This search looks for the thickness of a film with (11-20) faces at which the electron affinity of LaYO3 (P3m1) comes to 1.282 eV, within 0.009 eV. Each run uses HSE06@PBE in GPAW. Before these calculations, the structures had been relaxed with PBE. Only the values 3.8, 5.7, 7.6 and 9.5 Å can be sampled in the calculations.

The search begins at 9.5 Å, which gives 1.099 eV.

Run one used the outermost setting, and the value came out too low. The remaining settings are all on one side. The search moved to 5.7 Å. This run gave 1.182 eV.

The direction was right, but the step was too small. A run further on, at 3.8 Å, gives 1.281 eV.

This meets the target of 1.282 eV within the tolerance. The search ends.